The aim here is to find, among 10 tin vacancies, one with a defect formation energy of 1.70 eV to within 0.40 eV. Each candidate gets its own PBEsol calculation in VASP 6.6.1, one after the other. For each candidate, the outward shift of the neighbours is known from calculations done before. The values are:

| candidate | crystal structure | defect | mean outward shift of neighbours (Å) |
|---|---|---|---|
| TiNiSn | half-Heusler | Sn vacancy, cell of 23 atoms | 0.0 |
| Si5Sn | P3m1 | Sn vacancy (site 1 of 2), cell of 35 atoms | -0.7 |
| YAuSn | P6_3mc | Sn vacancy, cell of 35 atoms | -0.1 |
| ZnAg6Sn | Pmm2 | Sn vacancy, cell of 31 atoms | -0.1 |
| Si4SnC5 | R3m | Sn vacancy, cell of 39 atoms | 0.0 |
| Si7Sn | R3 | Sn vacancy, cell of 31 atoms | -0.5 |
| Si2Ge5Sn | P3m1 | Sn vacancy, cell of 31 atoms | -0.6 |
| GeSnO4 | Cmmm | Sn vacancy, cell of 23 atoms | 0.0 |
| TiPtSn | half-Heusler | Sn vacancy, cell of 23 atoms | 0.0 |
| Ba3ZrSn2O9 | P4/mmm | Sn vacancy, cell of 29 atoms | 0.1 |

Previous calculations on tin vacancies show a pattern: where the outward shift of the neighbours is larger, the defect formation energy is mostly higher as well. This steers our choice.

First up is the Sn vacancy in TiNiSn, with a defect formation energy of 4.87 eV. To bring the value down to the target, we chose a crystal with a smaller outward shift of the neighbours, namely the Sn vacancy in YAuSn at -0.1 Å. The result is 2.99 eV. The value is too high, so we went for the Sn vacancy in Si7Sn, which has a smaller outward shift of the neighbours of -0.5 Å. It gives 2.80 eV. Too high. Going to a smaller outward shift of the neighbours, we tried the Sn vacancy in Si2Ge5Sn (-0.6 Å) and got 1.48 eV. This crystal meets the target of 1.70 eV, which completes the search.